Among 13 crystals of space group C2/m, the aim is a minimum direct gap of 2.53 eV (tolerance 0.20 eV). Candidates are calculated one by one using r2SCAN+D3(BJ) in the unnamed code. Each candidate's mean atomic mass, known in advance, is given in the table.

| candidate | mean atomic mass (u) |
|---|---|
| MgP2O6 | 20 |
| CaMgH4O4 | 13 |
| Sc2S3 | 37 |
| Sc4InN5 | 36 |
| Hf2TiSe4S2 | 87 |
| Pt2Sn3S10 | 71 |
| BiAsTe3 | 133 |
| KHf2BiO6 | 70 |
| Ba2LaNbO6 | 60 |
| ZrSeS | 67 |
| Sn3Se4S2 | 82 |
| NbAlO4 | 31 |
| Al2Se5 | 64 |

Among crystals of space group C2/m, previous calculations indicate that those with a higher mean atomic mass tend to have a smaller minimum direct gap. The search uses this trend.

The search begins with Sc2S3. Its calculated minimum direct gap is 1.62 eV.

Since the value lies below the target, we choose MgP2O6, a crystal with a lower mean atomic mass (20 u). It returns 6.23 eV.

A straight line through the last two results puts the target at a mean atomic mass of about 34 u. Of the remaining candidates, Sc4InN5 comes nearest (36 u) and gives 1.66 eV.

From a straight line through the latest two points, the target corresponds to a mean atomic mass of about 33 u. We calculate NbAlO4 (31 u), the closest match, and obtain 4.28 eV.

No remaining candidate has a mean atomic mass in the expected range of 31 u to 36 u, a range that follows from the results and the search rule together. The search therefore stops after four runs. The closest result is 1.66 eV, for Sc4InN5.